**Finding the right strain along [110] under uniaxial stress for a chosen band gap in Ga5CuSe8 (P-42m)**

At which strain along [110] under uniaxial stress does the band gap of Ga5CuSe8 (P-42m) reach 0.365 eV, within 0.006 eV? Calculations with PBEsol in GPAW 26.7.0 can answer this. Runs were possible at a fixed set of settings only. These were -3.6, -2.4, -1.2 and 0 %.

The first run is at 0 %. It gives 0.439 eV.

With -2.4 %, the value is 0.368 eV. This setting comes next because the first run, at one end of the range, gave a value that was too high. Only one side was left to try.

The target is reached, and the search ends after two runs.